# Finding the biaxial strain in the (001) plane that gives W2MoO9 (Cmmm) a target mean nearest-neighbour distance

At which biaxial strain in the (001) plane does the mean nearest-neighbour distance of W2MoO9 (Cmmm) reach 1.910 Å, within 0.002 Å? We answer this with PET-MAD-S 1.6 calculations in UPET. Keep in mind that runs are possible only at -2, -1, 0, +1 and +2 %.

The starting run at -1 % comes out at 1.886 Å.

The value so far is too low. Since stretching a crystal usually moves its atoms apart, the next run uses 0 %, which gives 1.896 Å.

A straight line through the last two runs reaches the target at about +1.4 %. The nearest setting available is +1 %, and it gives 1.903 Å.

A linear estimate from the last two runs puts the target near +2.0 %. We run at +2 %, the closest available setting, and get 1.910 Å.

This matches the target of 1.910 Å within the tolerance, so the search stops after four runs.